Screening of crystals of space group P4/mmm for a chosen longitudinal speed of sound

Goal: a longitudinal speed of sound of 3.965 km/s (tolerance 0.100 km/s) among 9 crystals of space group P4/mmm. Method: PBEsol in VASP, one candidate per run.

I start from the volume per atom of the candidates, which earlier calculations have already determined. The values are listed below.

```
candidate  volume per atom (Å³)
NbAlRu2                  14.322
YMgNO                    12.504
RhIr                     13.771
Li5HfAs2N                14.598
HfTiC2                   11.159
LuTiH4                    8.467
CrIr                     12.735
MnCd2                    21.098
ZrZn2In                  17.696
```

To choose among the candidates, I rely on earlier results for crystals of space group P4/mmm, which show that those with a larger volume per atom mostly have a lower longitudinal speed of sound. I started with Li5HfAs2N and obtained 5.357 km/s. Since the value exceeds the target, I took ZrZn2In, whose volume per atom is larger at 17.696 Å³. The result was 4.921 km/s. To bring the value down, I picked MnCd2, with a larger volume per atom (21.098 Å³), and got 3.706 km/s. After three runs, I am ending the search without a match. Based on the results so far and the rule guiding the search, the crystal I am looking for should have a volume per atom between 17.696 Å³ and 21.098 Å³, but none of the untried candidates falls in that range. The closest result was that of MnCd2, with 3.706 km/s.